Here the question is which of 12 crystals that contain arsenic gives a minimum direct gap of 1.9 eV. A deviation of 0.1 eV is allowed. The minimum direct gap is calculated candidate by candidate, using r2SCAN in GPAW. The structures came from an earlier relaxation. That relaxation used PBE.

Each candidate comes with a known mean atomic mass. The values are listed here.

```
candidate    structure  mean atomic mass (u)
Al8AsP7           Pmm2                  31.7
Cd2AsI            P3m1                 106.7
AlGa3As2P2        Amm2                  56.0
Na6BiAs          P-6m2                  52.7
Al2GaAs3          Imm2                  58.1
Ga4In4As3P5         P1                  69.9
Al2InAs3        Cmc2_1                  65.6
AlGaSbAs          P3m1                  73.3
AlGa2As2P         Imm2                  57.9
Al2Ga2AsP3          Cm                  45.2
Ga4SbAsP2           Cm                  67.2
AlGaInAs3         P3m1                  72.7
```

Earlier results cover crystals that contain arsenic. In them, the minimum direct gap is mostly smaller where the mean atomic mass is higher. This helps decide which candidate to try.

Start with AlGa3As2P2. The calculation gives 1.5 eV.

The result is below the target. A crystal with a lower mean atomic mass is needed. Al2Ga2AsP3 has a mean atomic mass of 45.2 u, and it gives 1.7 eV.

A linear estimate from the last two results gives a mean atomic mass of about 34.4 u. Al8AsP7 is nearest among those left. Its mean atomic mass is 31.7 u, and it gives 1.9 eV.

That is close enough to 1.9 eV. So this crystal is the answer. It took three runs.